The question is at which biaxial strain in the (111) plane the maximum zone-centre phonon frequency without LO shift of AlN (zinc blende) reaches 787.2 cm⁻¹, within 3.0 cm⁻¹. Calculations with MEAM in LAMMPS answer it. Only the settings -2, -1, 0, +1 and +2 % are available for runs.

A first run at −2 % gives 839.0 cm⁻¹. Step one took the extreme setting. The value came out too high. This leaves settings on a single side. −1 % is chosen next. The result is 822.8 cm⁻¹. A straight line through the last two runs reaches the target at about +1.2 %. The nearest available setting is +1 %. It gives 788.9 cm⁻¹. The tolerance is met. The search concludes with three runs in total.